The aim is to find the biaxial strain in the (001) plane at which the mean nearest-neighbour distance of CoNi2IrSi4 (Pm) equals 2.3297 Å to within 0.0010 Å. I use PBE calculations carried out with CP2K 2026.2. I could only run calculations at -2.4, -1.2, 0, +1.2 and +2.4 %, so the answer is restricted to these settings.

My first run, at 0 %, gives 2.3151 Å. At this point my result was too low. It is known that stretching a crystal usually moves its atoms apart, so the next setting I chose was +2.4 %, and it yielded 2.3296 Å. The result agrees with 2.3297 Å within the tolerance, which concluded the search. In total I made two runs.